### Finding a crystal with a chosen elastic constant C44 among crystals that contain phosphorus

We look for a crystal with an elastic constant C44 of 43.5 GPa, give or take 1.0 GPa, among 11 crystals that contain phosphorus. The calculations use PBEsol in CP2K and are done for one candidate at a time. For each candidate, the mean nearest-neighbour distance is available from earlier calculations, as listed here.

| candidate | structure | mean nearest-neighbour distance (Å) |
|---|---|---|
| Al2SbP | R3m | 2.4645 |
| Al2BiP | R3m | 2.4859 |
| Sr3PCl3 | Pm-3m | 2.9878 |
| BaSnPCl | R3m | 2.9589 |
| ZnCuP | half-Heusler | 2.4292 |
| SrSnPCl | R3m | 2.8410 |
| Al2AsP | R3m | 2.4078 |
| GaIn2AsP2 | P3m1 | 2.4842 |
| GaAlP2 | R3m | 2.3714 |
| LaP | rock salt | 3.0027 |
| AlInSbP | P3m1 | 2.5747 |

We can be guided by a trend seen before in crystals that contain phosphorus: those with a larger mean nearest-neighbour distance mostly have a lower elastic constant C44.

Starting with Sr3PCl3, we find an elastic constant C44 of 16.4 GPa.

The value falls short, which points to a crystal with a smaller mean nearest-neighbour distance. For GaAlP2 (mean nearest-neighbour distance 2.3714 Å) the calculation yields 43.2 GPa.

That matches the target of 43.5 GPa, and the search is complete.